Among 15 crystals that contain selenium, one with a volume per atom of 32.86 Å³ within 0.80 Å³ is sought. PBEsol calculations in VASP, one candidate at a time.

Already known mean atomic mass per candidate:

| candidate | structure | mean atomic mass (u) |
|---|---|---|
| Mg2Zn2Se3S | P3m1 | 56.04 |
| CdHgTeSe | P3m1 | 129.89 |
| Si2Se3S | C2 | 54.19 |
| Cs2YAsSe | P-6m2 | 101.72 |
| Cd4Te2SeS | P4/mmm | 101.98 |
| AlCu2Se2 | I4/mmm | 62.40 |
| MgZnSe2 | Cm | 61.91 |
| Cd5HgSe6 | P31m | 103.04 |
| Sr2TeSe | P4/mmm | 95.45 |
| MnCdSeS | Cm | 69.59 |
| Sn5Se4S | R-3m | 94.15 |
| Co3Se4 | C2/m | 70.38 |
| Cs2SeI3Br3 | R3m | 107.24 |
| K6NbPSe8 | R3 | 61.89 |
| Na3PSe4 | P-42_1c | 51.98 |

Among crystals that contain selenium, those with a higher mean atomic mass have mostly had a larger volume per atom in earlier results, which guides the search.

1. For Cs2YAsSe, the first candidate, volume per atom is 42.61 Å³.
2. The result is too high, which points to a lower mean atomic mass. The next candidate is therefore MnCdSeS, with a mean atomic mass of 69.59 u, and it gives 24.14 Å³.
3. Since the result falls short, the next pick has a higher mean atomic mass: Sr2TeSe at 95.45 u, yielding 33.16 Å³.

This crystal is the one looked for, and the search ends here.